We search 10 crystals that contain lithium for one with an elastic constant C44 of 22.8 GPa, within 2.0 GPa. One candidate at a time is calculated with SevenNet-l3i5 in SevenNet 0.13.0. The following table gives the mean nearest-neighbour distance of the candidates, taken from earlier calculations.

```
candidate  structure  mean nearest-neighbour distance (Å)
LiAlTe2         R-3m                               2.8726
Li2NbVO6        P4/m                               1.9986
Li2NbBiS6         R3                               2.4515
Li2Sn2C3         R3m                               2.1367
NaLiAl2S4       P3m1                               2.2858
LiHf4CuS8      F-43m                               2.3939
LiTi2O3        P-3m1                               2.0990
LiAl2Cu2      P4/nmm                               2.5016
Li6AsPO8         P23                               1.7980
Li2TaNbO6         R3                               1.9505
```

Among crystals that contain lithium, a larger mean nearest-neighbour distance mostly goes with a lower elastic constant C44, as earlier results show. We use this to choose among the candidates.

Candidate 1 is LiTi2O3, with a calculated elastic constant C44 of 47.6 GPa. To lower the result, we choose a larger mean nearest-neighbour distance. The candidate LiAl2Cu2 (2.5016 Å) gives 23.3 GPa. This crystal meets the target of 22.8 GPa within the tolerance. The search ends here, after two runs.